To find the share of Zn replaced by Mg for which the band gap of ZnTe (zinc blende) is 1.79 eV (within 0.05 eV), I ran a series of PBEsol calculations in GPAW with local orbitals. Before these calculations, I relaxed all structures with r2SCAN. Only 0, 25, 50, 75 and 100 % can be used as settings.

At 100 %, the first calculation yields 2.21 eV. First run: an extreme setting, and the value is too high. There is nothing further out in that direction, so the search moves the other way. 75 % gives 1.77 eV. This meets the target: at 75 %, the value is 1.77 eV. Interpolated between the calculated points, the setting for exactly 1.79 eV is roughly 76.1 %.